**Searching crystals that contain aluminium for a chosen volume per atom**

Among 12 crystals that contain aluminium, we search for one whose volume per atom equals 26.71 Å³ to within 0.70 Å³. Each candidate is calculated in turn with MACE-MPA-0 in MACE.

For every candidate, the mean atomic mass is known in advance and is given in the following table.

```
candidate       structure  mean atomic mass (u)
Ti2AlB           P6_3/mmc                  33.4
TiAl2Co3             Pmma                  46.4
AlGaIn2Sb4           P3m1                 101.7
LuAlS3               C2/m                  59.6
AlGa2BAs4              Pm                  59.6
GaAlN2               Ima2                  31.2
Al3In2As5              C2                  68.5
Sc2AlRuO6             R-3                  31.4
Al4Ga4SiGe3O20         P1                  29.8
NbAlO4               P2_1                  30.6
AlIn2N3             I-4m2                  49.8
AlGa2In2SbAs4          Cm                  81.8
```

Earlier results for crystals that contain aluminium show that those with a higher mean atomic mass mostly have a larger volume per atom. This trend guides the choice among the candidates.

The first candidate is Sc2AlRuO6, and its volume per atom comes out as 10.73 Å³.

This is too low, so a crystal with a higher mean atomic mass is chosen next: AlGa2In2SbAs4, with a mean atomic mass of 81.8 u. It gives 27.06 Å³.

The search thus ends with this crystal, which matches the target of 26.71 Å³ within the tolerance. In total it took two runs.